Selecting among films with (100) faces that contain germanium by ionisation energy

This memo describes a search among 8 films with (100) faces that contain germanium for a crystal whose ionisation energy is 4.68 eV, within 0.10 eV. Each candidate is calculated in turn with LAK in VASP 6.6.1. All calculations used structures that had been relaxed beforehand with PBEsol.

From earlier calculations, the band gap is already known for each candidate. The values are as follows.

| candidate | crystal structure | film | band gap (eV) |
|---|---|---|---|
| Mg2Ge3O8(100) | – | 10 Å, Mg at the surface | 4.02 |
| Ag2GeS3(100) | Cmc2_1 | 17.5 Å | 1.52 |
| MgGe3SnO8(100) | – | 10 Å, Sn at the surface | 4.00 |
| GeO2(100) | rutile | 11.1 Å | 2.99 |
| SiGeO4(100) | Pmn2_1 | 8.4 Å | 1.85 |
| MgZnGe3O8(100) | – | 10 Å, Zn at the surface | 3.89 |
| Si5Ge2C3(100) | C2 | 15.3 Å | 0.61 |
| Ge2Sb2Te5(100) | P-1 | 10.2 Å | 0.20 |

For films with (100) faces that contain germanium, earlier results indicate that the ionisation energy is mostly higher where the band gap is larger. The choice of candidates follows this trend.

Starting with Ag2GeS3(100), the calculated ionisation energy is 5.83 eV.

This is too high, so the next candidate has a smaller band gap: Ge2Sb2Te5(100), whose band gap is 0.20 eV. It gives 4.39 eV.

A straight line through the last two results puts the target at a band gap of about 0.47 eV. Of the candidates left, Si5Ge2C3(100) comes nearest, at 0.61 eV, and it gives 4.83 eV.

After three runs, the search ends without a match. The results so far, together with the rule that guided the search, place the wanted crystal at a band gap between 0.20 eV and 0.61 eV. None of the remaining candidates falls in that range. The closest result was that of Si5Ge2C3(100), at 4.83 eV.